Using PET-OMat-S in UPET, we look for the biaxial strain in the (001) plane that brings the volume per atom of BaSr2Sn3O6 (C2) to 18.8 Å³, with a tolerance of 0.1 Å³. The available settings are limited to -3.6, -2.4, -1.2 and 0 %.

Starting at −2.4 %, the result is 18.1 Å³. Our current value is too low, and stretching a crystal usually gives it more volume. The search therefore moves to −1.2 %, which gives 18.5 Å³.

A linear estimate from the last two runs points to about −0.3 %. The nearest setting we can use is 0 %, and it gives 18.8 Å³. This lies within the tolerance around the target of 18.8 Å³, and the search stops after three runs.

For reference, here are all of these runs again, in the order they were carried out.

```
strain (%)	volume per atom (Å³)
-2.4	18.1
-1.2	18.5
0	18.8
```